# Tuning the mean nearest-neighbour distance of TaNb3C4 (P-6m2) by biaxial strain in the (0001) plane

The question here is which biaxial strain in the (0001) plane gives TaNb3C4 (P-6m2) a mean nearest-neighbour distance of 2.16 Å, within 0.01 Å. We calculate the mean nearest-neighbour distance with PBE, using SIESTA 5.4.2. Only the settings 0, +0.8, +1.6 and +2.4 % are open to us for calculations.

We begin with a run at 0 %, which gives 2.14 Å. The current value is too low, and stretching a crystal usually moves its atoms apart. The next setting is therefore +0.8 %. It returns 2.16 Å. This meets the target of 2.16 Å within the tolerance, and the search finishes after two runs.